The search covers 12 crystals that contain zinc. The goal is a maximum atomic spin moment of 2.6 μB, within 0.3 μB. One by one, candidates get a PBE+U calculation in VASP 6.6.1.

Past calculations have worked out the volume per atom for each of these crystals. The table below collects them.

| candidate | structure | volume per atom (Å³) |
|---|---|---|
| Gd3Y2Zn2 | P6_3/mmc | 27.8 |
| Sr6V2ZnO12 | C2/m | 13.9 |
| NaZn3FeF9 | P-6c2 | 14.7 |
| V2Zn4O9 | P-3c1 | 10.6 |
| Eu2Zn10Ir3 | P4/mbm | 17.9 |
| MnZn4InO7 | P6_3/mmc | 12.4 |
| Ta2ZnNi3O9 | P3c1 | 11.0 |
| Na2ZnFeF7 | Ima2 | 13.4 |
| Zn3CrInO6 | R3m | 12.4 |
| Zn4FeO5 | P1 | 12.6 |
| ZnCrCdO4 | P4_322 | 12.0 |
| GdZn10Cd | Imma | 16.8 |

A rule of thumb guides the next pick. In earlier results for crystals that contain zinc, those with a larger volume per atom mostly have a larger maximum atomic spin moment.

First up is Sr6V2ZnO12, with a maximum atomic spin moment of 0.0 μB.

That falls short. Next is Eu2Zn10Ir3, whose volume per atom is larger at 17.9 Å³. The calculation yields 6.7 μB.

Draw a straight line through the last two points. It reaches the target at a volume per atom of roughly 15.5 Å³. NaZn3FeF9, at 14.7 Å³, is the closest match left. It gives 3.8 μB.

So the search comes up empty. The wanted volume per atom should sit between 13.9 Å³ and 14.7 Å³. That follows from the results so far and from the rule that guided the search. But none of the remaining candidates lies in that range. The closest was NaZn3FeF9, with 3.8 μB.